## Search over biaxial strain in the (100) plane for a chosen mean nearest-neighbour distance of NbW2Si3Ge3 (I4mm)

Calculations with PET-OMAD-S in UPET were used to find at which biaxial strain in the (100) plane the mean nearest-neighbour distance of NbW2Si3Ge3 (I4mm) came to 2.6708 Å, within 0.0030 Å. At no setting other than -2, -1, 0, +1 and +2 % was a run possible.

Starting at -2 %, the calculation returned 2.6150 Å. -1 % was tried next and gave 2.6327 Å. It had been chosen because the value was too low and because stretching a crystal usually moves its atoms apart. A straight line through the last two runs reached the target at about +1.2 %. The nearest available setting, +1 %, gave 2.6599 Å. The straight line through the two most recent results crossed the target near +1.8 %. At +2 %, the nearest available setting, the result was 2.6715 Å. The target was reached at +2 %, where the result was 2.6715 Å. In total, four runs were made.